Our goal is a distance to the site's neighbours of 2.532 Å for NiSi (P2_13), within 0.006 Å, and the setting we can change is the share of Si replaced by Sn. We find it by running LDA calculations in CP2K. Before we look for an answer, keep in mind that calculations can only be run at a fixed set of settings, namely 0, 6.25, 12.5 and 25 %.

As a starting point we choose 12.5 %, and the calculation gives 2.546 Å. So far the value is too high. To learn which way to move, we need a second point, and we take it at 6.25 %. The result is 2.531 Å.

That result lies within the tolerance, and we can stop here. The search took two runs. To hit 2.532 Å exactly, we would need a setting of about 6.67 %, as an interpolation between the runs shows.